The aim is to find the biaxial strain in the (0001) plane at which AgInTe2 (P3m1) has a mean nearest-neighbour distance of 2.785 Å to within 0.002 Å, using PBEsol in CP2K. The settings open to us are limited to -1.6, -0.8, 0, +0.8 and +1.6 %.

At 0 % the result is 2.765 Å.

At this stage the value is too low. Given that stretching a crystal usually moves its atoms apart, the next setting is +0.8 %, at 2.775 Å.

The last two points, joined by a straight line, meet the target at about +1.60 %. We used +1.6 %, the nearest setting, which gives 2.784 Å.

This is close enough to 2.785 Å, and the search ends after three runs.

The runs described above are listed below in the order in which they were carried out.

| strain (%) | mean nearest-neighbour distance (Å) |
|---|---|
| 0 | 2.765 |
| 0.8 | 2.775 |
| 1.6 | 2.784 |